For FeSeS (Pmn2_1), we look for the biaxial strain in the (100) plane that brings the volume per atom to 14.17 Å³, within 0.05 Å³. Each run uses PBEsol in VASP. We can only run calculations at -2.4, -1.2, 0, +1.2 and +2.4 %, so those are the settings we have to work with.

At 0 %, our first calculation gives 14.45 Å³. Right now we are too high. Here the physics helps: stretching a crystal usually gives it more volume. That points us to -2.4 %, which gives 13.96 Å³. If we draw a straight line through the last two points, it reaches the target near -1.4 %. We run the closest available setting, -1.2 %, and get 14.20 Å³. That is within the tolerance, so we stop here after three runs.